### Matching a required effective hole mass within crystals that contain selenium

The search covers 9 crystals that contain selenium, and ends when a candidate with an effective hole mass of 0.28 mₑ, within 0.01 mₑ, is found. Each PBEsol calculation is done in Quantum ESPRESSO 7.5. The minimum direct gap of each candidate, known from earlier calculations, is listed below.

\begin{tabular}{lr}
\hline
candidate & minimum direct gap (eV) \\
\hline
CsSb2Se4 (P-1) & 1.20 \\
CdPb2Se3 (P-3m1) & 0.41 \\
Cd4TeSe3 (P-43m) & 0.38 \\
MgCu2SiSe3S (Cm) & 0.99 \\
MgZnCd2Se4 (Amm2) & 0.95 \\
CaSe (rock salt) & 2.84 \\
LiSe2C (P2\_1/c) & 0.80 \\
MgZn3Cd3Se7 (R3m) & 0.75 \\
CaZn2SeS2 (P3m1) & 1.60 \\
\hline
\end{tabular}

Earlier results for crystals that contain selenium show that those with a larger minimum direct gap mostly have a larger effective hole mass, which guides the choice of candidate.

CaZn2SeS2 is tried first and gives 0.46 mₑ. As the result is too high, the search moves to a smaller minimum direct gap, choosing MgZnCd2Se4 (0.95 eV). This gives 0.23 mₑ. A linear estimate from the last two results points to a minimum direct gap of roughly 1.09 eV. The closest remaining candidate is MgCu2SiSe3S, at 0.99 eV, which gives 0.38 mₑ. Search closed after three runs. On the evidence gathered, the wanted minimum direct gap should lie between 0.95 eV and 0.99 eV. None of the candidates not yet calculated falls in that window. Of those calculated, MgZnCd2Se4 came nearest, at 0.23 mₑ.